Finding the biaxial strain in the (0001) plane that gives TiFe2 (P6_3/mmc) a target mean nearest-neighbour distance

Using PBEsol in VASP, we looked for the biaxial strain in the (0001) plane at which the mean nearest-neighbour distance of TiFe2 (P6_3/mmc) equals 2.376 Å to within 0.004 Å. The calculations can only be carried out at -4.5, -3, -1.5 and 0 %, so the answer has to come from among these settings.

The search begins at 0 %, where the value is 2.425 Å. Our current value is too high. Physics points the way here: stretching a crystal usually moves its atoms apart. Following that, we moved to −1.5 % and obtained 2.404 Å. Drawing a straight line through the last two results puts the target near −3.5 %, so we run at −3 %, the closest setting available, and get 2.378 Å. That is close enough to the target of 2.376 Å, and no further runs are needed.